Among 16 crystals of space group I-4m2 that contain tellurium, we look for a mean nearest-neighbour distance of 2.968 Å with a tolerance of 0.020 Å. The mean nearest-neighbour distance of each candidate is calculated with PET-OMat-S in UPET, one at a time. Below, the candidates are listed together with their mean atomic mass, which is known beforehand.

```
candidate   mean atomic mass (u)
Zn2HgTe2Se                110.92
Cd5TeS4                    81.79
Zn5TeSe2S2                 67.66
ScGeSbTe4                 107.11
Mg5TeS4                    37.74
SnBi2Te4                  149.58
Pb5Te2S3                  138.74
Be2Cd3TeS4                 61.11
MgHg4Te5                  146.47
Zn3TeS2                    64.64
Zn5TeSe4                   77.04
Zn2HgTe3                  119.02
GeAs2Te2S2                 77.40
MgZn2Te3                   89.64
Hg5TeSe4                  144.64
Pb5TeS4                   129.18
```

Earlier results for crystals of space group I-4m2 that contain tellurium show that those with a higher mean atomic mass mostly have a larger mean nearest-neighbour distance. This rule guides the choice of the next candidate.

Candidate 1 is Zn2HgTe2Se, with a calculated mean nearest-neighbour distance of 2.641 Å.

Too low. Following the rule of thumb, we pick SnBi2Te4, with a higher mean atomic mass of 149.58 u. The result is 3.118 Å.

From the last two results, a straight line points to a mean atomic mass near 137.42 u. Pb5Te2S3 is nearest among those left, with 138.74 u, and gives 2.962 Å.

This crystal meets the target of 2.968 Å within the tolerance. The search ends here, after three runs.